### Adjusting the mean nearest-neighbour distance of GaAs (zinc blende) by pressure

We want to find the pressure at which the mean nearest-neighbour distance of GaAs (zinc blende) comes to 2.430 Å, to within 0.001 Å, and use PBEsol calculations in VASP for this purpose. Runs exist for 0, 0.5, 1, 1.5 and 2 GPa and for no other settings, so the question has to be answered on this grid.

We start at 0 GPa and obtain 2.451 Å.
Our current result is too high. We know from physics that pressure usually brings the atoms closer together. This points to 0.5 GPa as the next setting, and the calculation gives 2.446 Å.
A straight line through the last two runs reaches the target at about 2.10 GPa. The nearest setting available is 2 GPa, which gives 2.429 Å.
The result therefore meets the target of 2.430 Å within the tolerance, and we end the search.